We look for the biaxial strain in the (010) plane that brings the density of FeCoB2 (Pmn2_1) to 7.101 g/cm³, within 0.006 g/cm³, using revPBE calculations in the unnamed plane-wave code. Each candidate setting must come from this list: -1.5, -1, -0.5 and 0 %.

We start at 0 % and obtain 7.089 g/cm³. So far the result is too low, and physics points the way: stretching a crystal usually lowers its density. The search therefore tries -0.5 % and obtains 7.118 g/cm³. The target of 7.101 g/cm³ falls in the gap between neighbouring settings -0.5 % and 0 %, and both results miss it by more than the tolerance. The search therefore settles on the nearer one, 0 %, with 7.089 g/cm³, and notes that a straight line between the two results meets the target at about -0.21 %.